# Finding the share of Ta replaced by Nb that gives Ta (bcc) a chosen bulk modulus

At what share of Ta replaced by Nb does the bulk modulus of Ta (bcc) reach 191.10 GPa, to within 1.00 GPa? We answer this with calculations using PBE in CP2K. The choice is restricted to 0, 25, 50, 75 and 100 %, since these are the only settings at which a run can be made.

Our first calculation is made at 100 %. It gives 170.38 GPa. An extreme setting was used first, and it produced a value below what we want. The search can only go one way from there. The next run, with 75 %, gives 174.58 GPa. We moved in the right direction, but too little. The next run, further on at 50 %, gives 179.34 GPa. The last step went the right way but not far enough, so we go on to 25 %. This gives 187.53 GPa. Right direction, not far enough. At 0 %, one step further, the result is 194.75 GPa. The target of 191.10 GPa lies between the results for 0 % and 25 %, two neighbouring settings, but neither result is within the tolerance. The closer of the two is 25 %, with 187.53 GPa. A straight line between the two results reaches the target at about 13 %.